### Searching crystals that contain germanium for a chosen band gap

Among 11 crystals that contain germanium, we look for one with a band gap of 2.316 eV, within 0.200 eV. We calculate candidates one by one with LAK in VASP 6.6.1. All structures here are relaxed beforehand with PBE. The mean atomic mass is known for all candidates. The table collects it.

| candidate | structure | mean atomic mass (u) |
|---|---|---|
| Hf3GeO8 | Pmmm | 61 |
| NiPtIr2Ge4 | Pm | 116 |
| HfTaGe2O8 | C222 | 53 |
| Si3Ge3N8 | C2 | 30 |
| GeO2 | P3_121 | 35 |
| TaSi3Ge4 | Amm2 | 69 |
| Si2GeSn2CN8 | Pm | 35 |
| MgGeAsP | I2_12_12_1 | 51 |
| ZrGeO4 | I4_1/a | 38 |
| MgGeN2 | Pna2_1 | 31 |
| SiGe3 | R-3m | 61 |

Earlier results on crystals that contain germanium point to a trend: where the mean atomic mass is higher, the band gap is mostly smaller. This trend guides the choice.

For GeO2, our first candidate, the band gap is 3.919 eV.

Too high. A higher mean atomic mass should help, so we try Hf3GeO8 (61 u) and get 2.249 eV.

So this is the crystal we want. The search takes two runs in total.